For 11 crystals of space group Pmma, the density is computed candidate by candidate with PBE in VASP until one reaches 7.228 g/cm³ within 0.100 g/cm³.

The candidates and their known mean atomic mass:

| candidate | mean atomic mass (u) |
|---|---|
| ZrHfCu2 | 99 |
| ZrHfSi4 | 64 |
| CoNiP2 | 45 |
| NbVW2Si4Ge4 | 76 |
| MgHfAl2O6 | 35 |
| ZnPb | 136 |
| Ni3PdSiGe | 64 |
| ZrNbCu2 | 78 |
| InNi2Sb | 88 |
| LaGeNO2 | 52 |
| TiPt | 121 |

Earlier results for crystals of space group Pmma show that a higher mean atomic mass mostly accompanies a higher density. This trend guides the choice of candidates.

The search starts with NbVW2Si4Ge4: 8.644 g/cm³. This is above the target, so the next candidate has a lower mean atomic mass: LaGeNO2, with a mean atomic mass of 52 u. It gives 7.253 g/cm³. This crystal is therefore identified as the one sought, and no further candidates are examined.